**Screening crystals that contain oxygen by mean nearest-neighbour distance**

The aim is to find which of 14 crystals that contain oxygen has a mean nearest-neighbour distance of 2.573 Å to within 0.020 Å. Candidates are taken one at a time and calculated with HSE06 in the unnamed plane-wave code. Below are the candidates together with their known mean atomic mass.

| candidate | structure | mean atomic mass (u) |
|---|---|---|
| Y2SeO2 | I4/mmm | 58 |
| ScWO4 | Cmmm | 49 |
| LaY3O6 | Cm | 50 |
| Y7ScO12 | Pm | 43 |
| Ca2Ni2O5 | P4/mmm | 31 |
| In2Ge2O7 | C2/m | 44 |
| CdO | wurtzite | 64 |
| AlGa2Ag3O6 | C2/m | 49 |
| Ba6AlGaO10 | I-42m | 60 |
| La2PO2 | I4/mmm | 68 |
| SrRu2O6 | P-31m | 43 |
| Zr2TiGeO8 | Cmm2 | 36 |
| ZnGeO3 | R-3 | 37 |
| AlInCu2O4 | P2/m | 42 |

To choose among the candidates, we relied on a trend seen in earlier results for crystals that contain oxygen: a higher mean atomic mass mostly comes with a larger mean nearest-neighbour distance.

For Ca2Ni2O5, the first candidate, the calculated mean nearest-neighbour distance is 1.995 Å.

The last result falls short, so we go to Ba6AlGaO10, where the mean atomic mass is higher (60 u). The calculation gives 2.198 Å.

Too low, so we move to a higher mean atomic mass. The candidate La2PO2 has 68 u and gives 2.570 Å.

Since this crystal meets the target, we stop here.